### Looking through crystals that contain zirconium for the right formation energy

Here is the search for a formation energy of −1.57 eV/atom, within 0.03 eV/atom, among 10 crystals that contain zirconium. Each candidate was calculated in turn with rVV10 in the unnamed code.

Below is the mean atomic mass of each candidate, which was known beforehand.

| candidate | mean atomic mass (u) |
|---|---|
| Zr2Te3Se (P-3m1) | 107 |
| Zr3Se2S4 (P-3m1) | 62 |
| Sr2ZrHfO6 (Amm2) | 54 |
| ZrNb3S8 (P-3m1) | 52 |
| Zr2AlRh4Pb (R-3m) | 104 |
| ZrSeS (P2/m) | 67 |
| ZrSn3S8 (P-3m1) | 59 |
| ZrWSe4 (P3m1) | 98 |
| ZrTiSe6 (Pm) | 77 |
| ZrWSe3S (P-3m1) | 91 |

The guide here was a trend from earlier results for crystals that contain zirconium, in which a higher mean atomic mass mostly comes with a higher formation energy.

First up was Sr2ZrHfO6, with a result of −3.50 eV/atom. The value was below the target. Going to a higher mean atomic mass meant Zr2AlRh4Pb, at 104 u, which gave −0.71 eV/atom. Going by a straight line through the last two results, a mean atomic mass of about 89 u should hit the target. That made ZrWSe3S, with 91 u, the next choice, and it gave −0.85 eV/atom. The value was above the target. Going to a lower mean atomic mass meant ZrTiSe6, at 77 u, which gave −0.90 eV/atom. With the result too high, Zr3Se2S4 came next because of its lower mean atomic mass (62 u). It gave −1.57 eV/atom. Since this is within the tolerance, this crystal is the answer, found after five runs.